Which of 8 crystals of space group R3m has a band gap of 3.78 eV, within 0.20 eV? The band gap is calculated with HSE06@PBE in GPAW 26.7.0, one candidate at a time. The crystal structures were relaxed beforehand with r2SCAN, a different method from the one used for these values. We already have the mean atomic mass for all candidates, as listed here.

\begin{tabular}{lr}
\hline
candidate & mean atomic mass (u) \\
\hline
GePbTeS & 110 \\
ZnHgS2 & 83 \\
LiCNO & 12 \\
LiNO3 & 14 \\
BaCO3 & 39 \\
Si3Sn & 51 \\
CdPbTeSe & 132 \\
CsRbLiInCl6 & 55 \\
\hline
\end{tabular}

In previous results for crystals of space group R3m, the band gap is mostly smaller when the mean atomic mass is higher. That trend guides which candidate to try.

1. The search begins with ZnHgS2, whose band gap is 1.34 eV.
2. Too low, so a lower mean atomic mass is wanted next. BaCO3, with 39 u, gives 6.50 eV.
3. From the last two results, a straight line meets the target at a mean atomic mass of roughly 62 u. Among those left, CsRbLiInCl6 is nearest with 55 u, and its result is 4.74 eV.

The runs are finished, with no crystal reaching the target. The search rule and the results collected so far suggest a mean atomic mass between 55 u and 83 u. Among the candidates not yet tried, none falls between these two values. The best result came from CsRbLiInCl6, at 4.74 eV.